Here is our question. Which of 8 crystals that contain gallium has a Young's modulus of 98.93 GPa, within 2.00 GPa? We calculate the Young's modulus for one candidate at a time, using PBEsol in VASP.

Before we start, let us look at what is known. Earlier calculations provide the formation energy of each candidate. The table lists them.

| candidate | formation energy (eV/atom) |
|---|---|
| Sc2GaInO6 (P-3m1) | −2.558 |
| Al2GaN3 (I-4m2) | −1.204 |
| Ga4InSb5 (I-4) | −0.108 |
| Ga2In3P5 (C2) | −0.274 |
| Al3GaAs3P (R3m) | −0.431 |
| AlGaIn2Se4 (Pm) | −0.497 |
| SrGa2Au3 (P6/mmm) | −0.483 |
| GaCuAg (P3m1) | 0.018 |

Earlier work on crystals that contain gallium gives us a hint. If the formation energy is higher, the Young's modulus is mostly lower. We follow this hint when choosing.

We start with Ga4InSb5. The calculation gives 70.79 GPa.

The target is higher than this. We move to a crystal with a lower formation energy. That is Al3GaAs3P, at −0.431 eV/atom. The result is 106.12 GPa.

A linear estimate from the last two results places the target near a formation energy of −0.365 eV/atom. The closest remaining candidate is Ga2In3P5, at −0.274 eV/atom, giving 99.44 GPa.

This is the crystal we were looking for. The search stops here.